We want to find the biaxial strain in the (001) plane at which Li2TaNbO6 (I4mm) has a minimum direct gap of 1.91 eV, give or take 0.01 eV. To find it, we run PBEsol calculations in Quantum ESPRESSO. The available settings are limited to -0.75, 0, +0.75 and +1.5 %.

The first run, at 0 %, gives 1.98 eV. Since the value is too high and one run shows no direction, we add a run at -0.75 %. It comes out at 2.07 eV. Drawing a straight line through the last two results, we expect the target near +0.58 %. We take the closest available setting, +0.75 %, and get 1.91 eV. The result falls within the tolerance, so the search is finished after three runs.